## Matching a required change in volume per atom among point defects in crystals that contain sulfur

The search is for a crystal among 12 point defects in crystals that contain sulfur whose change in volume per atom is −1.20 %, within 0.20 %. Candidates are calculated one at a time with MACE-MPA-0 in MACE.

The distance to the site's neighbours of every candidate is known from previous calculations and is collected in the following table.

```
candidate      crystal structure                                            defect  mean distance to neighbours (Å)
Zn3Hg3Te2Se3S               P31m                        Ga-doped, cell of 36 atoms                             2.58
CdS                  zinc blende                         N-doped, cell of 32 atoms                             2.22
Sn4Se3S5                     R3m                                          12.5% Ga                             2.55
TiS                    NiAs type                        Pb-doped, cell of 36 atoms                             2.71
Mg2Cd4Se3S3                P-3m1                         I-doped, cell of 36 atoms                             3.00
MgPbSeS                    P-6m2  25% Al, +1.6% biaxial strain in the (0001) plane                             2.74
MgAl2S4                     Pnma                        Hg-doped, cell of 28 atoms                             2.50
Rb2GeS3                     C2/m                                           16.7% N                             1.74
PbS                    rock salt                        Ga-doped, cell of 32 atoms                             2.94
Ga2Ag2Te3S                    C2                        As-doped, cell of 32 atoms                             2.55
Ti3SeS2                    P-6m2                                           16.7% V                             2.48
ZrSeS                       Imma                        Te-doped, cell of 24 atoms                             2.95
```

Since earlier results for point defects in crystals that contain sulfur mostly pair a larger distance to the site's neighbours with a larger change in volume per atom, the candidates are chosen accordingly. For MgPbSeS with 25% Al, the first candidate, the calculated change in volume per atom is 1.45 %. Since the value is too high, Ti3SeS2 with 16.7% V is chosen next for its smaller distance to the site's neighbours of 2.48 Å. It yields −1.23 %. The result agrees with −1.20 % within the tolerance, which identifies this crystal as the one sought.